Let us ask at what strain along [001] under uniaxial stress the transverse strain of Fe2CoNi5 (Pmmm) equals 1.0 %, allowing a tolerance of 0.1 %. The answer comes from calculations with PET-OMat-S, made in UPET 0.3.1. For this question the available settings are -2.4, -1.2, +1.2 and +2.4 %, and the answer must be drawn from among them.

The search starts at +2.4 %, where the calculation gives -0.8 %. The value so far is too low. Since a crystal that is stretched in one direction usually shrinks across it, the next setting lies on the side that corrects this, and it is +1.2 %. It gives -0.4 %. A linear estimate from the last two runs places the target near -3.0 %. We take the nearest available setting, -2.4 %, and obtain 1.0 %. That is within the tolerance, and the search stops here.